### A target effective electron mass among crystals that contain germanium

The target is an effective electron mass of 0.13 mₑ, with a tolerance of 0.01 mₑ. There are 9 crystals that contain germanium to choose from. Each effective electron mass comes from a rev-vdW-DF2 calculation in CP2K 2026.2. The structures used here come from an earlier relaxation with PBEsol.

For reference, the table gives the minimum direct gap of all candidates. The numbers are from earlier calculations.

```
candidate  structure  minimum direct gap (eV)
GeSn5N8           Pm                     0.43
MgGeN2          R-3m                     2.79
Si5GeN8           Pm                     4.36
In2Ge2O7        C2/m                     1.96
Mg2GeO4       spinel                     3.38
Si3GeO8         Cmmm                     3.84
HfGeO4        I4_1/a                     4.38
Si3GeO8          R-3                     2.79
Si2GeO6           C2                     4.90
```

Candidates are chosen with one trend in mind. In earlier results for crystals that contain germanium, those with a larger minimum direct gap mostly show a larger effective electron mass.

The search starts with Si3GeO8 (Cmmm). The result is 0.41 mₑ.

This is too high. So a crystal with a smaller minimum direct gap is next: In2Ge2O7, with 1.96 eV. It gives 0.23 mₑ.

The linear estimate for the minimum direct gap is about 0.92 eV. Of the remaining crystals, GeSn5N8 is closest, at 0.43 eV. The value is 0.13 mₑ.

This crystal reaches 0.13 mₑ within the tolerance. The search stops here.